Which of 13 crystals of space group R3 has a longitudinal speed of sound of 5.816 km/s, within 0.200 km/s? The longitudinal speed of sound is calculated with MACE-MPA-0 in MACE, one candidate at a time.

The following table gives the known mean atomic mass of each candidate.

```
candidate      mean atomic mass (u)
LaTiRu2O6                        48
Cu2GeSnO6                        41
Hf2AlCuO6                        54
InCo4Ge3                         71
LaAl2Ga5O12                      37
Mg2ZrSiO6                        26
LaAl3O6                          32
Be4CdAu3                         92
Hf2ZnHgO6                        72
ZnCd5Se4S2                       84
Mg4SiGeSn2O12                    31
La2LuAlO6                        58
Co3PdSi4                         49
```

Earlier results for crystals of space group R3 show that a higher mean atomic mass mostly goes with a lower longitudinal speed of sound. This guides the choice of candidates.

For Be4CdAu3, the first candidate, the longitudinal speed of sound is 4.190 km/s.

The value falls short of the target, so the next candidate has a lower mean atomic mass. Hf2ZnHgO6, at 72 u, gives 3.732 km/s.

Hf2ZnHgO6 gives a result further from the target, contrary to the rule of thumb. So more than mean atomic mass matters. Because the last value is too low, the next candidate should have a lower mean atomic mass. Cu2GeSnO6, at 41 u, is chosen and yields 6.167 km/s.

The last two results, joined by a straight line, suggest a mean atomic mass of about 45 u. The nearest candidate still available is LaTiRu2O6 at 48 u. It gives 5.743 km/s.

This is within the tolerance, and the search stops at this crystal after four runs.